The task is to find, among 12 crystals of space group P1, one whose band gap is 2.353 eV to within 0.100 eV. Each candidate is calculated in turn with r2SCAN in VASP 6.6.1. For each candidate, the mean nearest-neighbour distance is known from previous calculations. We list these values first.

```
candidate	mean nearest-neighbour distance (Å)
Cs3P2Br4Cl5	2.63
W2MoTeO12	1.83
Na3AgGe2S6	2.36
ScAlGa2In4O12	1.94
RbK3Sn2I12	3.05
Ta3NbO10	1.89
Be2SiSnSb3As	2.40
Hg2GeSnAs3P	2.46
HfTi7O16	1.90
Ga5InAs5P	2.44
La9Pd4Pt2	3.00
Si11GeN16	1.73
```

Earlier results for crystals of space group P1 show that those with a larger mean nearest-neighbour distance mostly have a smaller band gap. We use this to guide the choice. We begin with Na3AgGe2S6, which gives 1.943 eV. Since we are below the target, we move to a smaller mean nearest-neighbour distance. The candidate is HfTi7O16 (1.90 Å), and it gives 2.799 eV. To bring the result down, we pick a crystal with a larger mean nearest-neighbour distance, namely ScAlGa2In4O12 at 1.94 Å. The calculation gives 2.284 eV. This crystal is the one we were looking for, since its result lies within the tolerance of the target.